Selecting a crystal with a set mean nearest-neighbour distance from crystals of three elements

The search covers 11 crystals of three elements and looks for a mean nearest-neighbour distance of 2.17 Å within 0.04 Å. Each candidate is calculated in turn with SevenNet-0 in SevenNet.

The mean atomic mass of each candidate is already known:

```
candidate  structure  mean atomic mass (u)
Co3Pt4Sn4       P3m1                 130.2
ZrTaC            R3m                  94.7
HfSi3O8           P2                  32.6
SrSnO3          Imma                  50.9
NaMnP         P4/nmm                  36.3
Mg4CdS5        I-4m2                  37.0
TiSnH6         Fm-3m                  21.6
LaRu2Ge2      I4/mmm                  97.3
MgZnTe2       P4/mmm                  86.2
Ag2BiSb        P-6m2                 136.6
FeNiB2          Amm2                  34.0
```

Among crystals of three elements, earlier results show that a higher mean atomic mass mostly goes with a larger mean nearest-neighbour distance. This guides the choice of candidates.

1. Starting with LaRu2Ge2, the result is 2.64 Å.
2. This is too high, so the next candidate has a lower mean atomic mass: SrSnO3, with 50.9 u. It gives 2.17 Å.

The search stops here, since this crystal matches 2.17 Å.